The task is to identify which of 8 crystals of three elements has a maximum zone-centre phonon frequency without LO shift within 20.0 cm⁻¹ of 162.2 cm⁻¹, calculating the maximum zone-centre phonon frequency without LO shift with PBE in the unnamed code for one candidate at a time. The mean atomic mass of each candidate, known beforehand, is listed here.

| candidate | structure | mean atomic mass (u) |
|---|---|---|
| Co4NiSi10 | C2/m | 38 |
| CoWSi4 | P4/mmm | 59 |
| NiPtSi | half-Heusler | 94 |
| ScAlO3 | cubic perovskite | 24 |
| Mn2HgSn | Pmmm | 107 |
| MgGeAs2 | Pna2_1 | 62 |
| NbOsO4 | Cmmm | 58 |
| HfSi4Ge5 | I-4m2 | 65 |

Earlier results for crystals of three elements show that those with a higher mean atomic mass mostly have a lower maximum zone-centre phonon frequency without LO shift. This guides the choice of candidates. We start with Co4NiSi10: 385.2 cm⁻¹. That is too high, so a crystal with a higher mean atomic mass comes next: MgGeAs2, with a mean atomic mass of 62 u. It gives 280.9 cm⁻¹. Linear estimate from the last two results: a mean atomic mass of about 89 u. Nearest remaining candidate: NiPtSi (94 u). Result: 264.3 cm⁻¹. Too high. Next is Mn2HgSn, whose mean atomic mass is higher at 107 u. Result: 174.9 cm⁻¹. This crystal fits the requirement within the tolerance, which completes the search after four runs.